A wanted longitudinal speed of sound among crystals of space group P4/mmm

Target: a longitudinal speed of sound of 6.5 km/s, within 0.2 km/s. Candidates: 14 crystals of space group P4/mmm. I calculate them one by one with PET-OMAD-S, in UPET.

Each candidate's mean nearest-neighbour distance, taken from earlier calculations, is shown below.

<table>
<tr><th>candidate</th><th>mean nearest-neighbour distance (Å)</th></tr>
<tr><td>NbRh</td><td>2.7696</td></tr>
<tr><td>TaIr</td><td>2.7833</td></tr>
<tr><td>Sr2VInO6</td><td>2.0892</td></tr>
<tr><td>AlGaBi2</td><td>3.2194</td></tr>
<tr><td>Na2BrCl</td><td>2.8905</td></tr>
<tr><td>K2HF</td><td>2.6997</td></tr>
<tr><td>TaMo3</td><td>2.7291</td></tr>
<tr><td>Al2CoRu</td><td>2.5167</td></tr>
<tr><td>Cs2GaTlCl6</td><td>2.7869</td></tr>
<tr><td>HfGeN2</td><td>2.2483</td></tr>
<tr><td>ZrAl</td><td>2.9757</td></tr>
<tr><td>Re3MoO12</td><td>1.8676</td></tr>
<tr><td>CaMgS2</td><td>2.7178</td></tr>
<tr><td>GeSnSe2</td><td>2.8797</td></tr>
</table>

Earlier results for crystals of space group P4/mmm show that those with a larger mean nearest-neighbour distance mostly have a lower longitudinal speed of sound. I use this to choose candidates.

I begin with Cs2GaTlCl6 and get a longitudinal speed of sound of 3.1 km/s. Too low a result was obtained, and the next candidate, Re3MoO12, was picked for its smaller mean nearest-neighbour distance of 1.8676 Å. Its result is 7.9 km/s. The last two results, joined by a straight line, point to a mean nearest-neighbour distance of about 2.1357 Å. I pick Sr2VInO6, at 2.0892 Å, and get 6.5 km/s. This is the crystal I was looking for.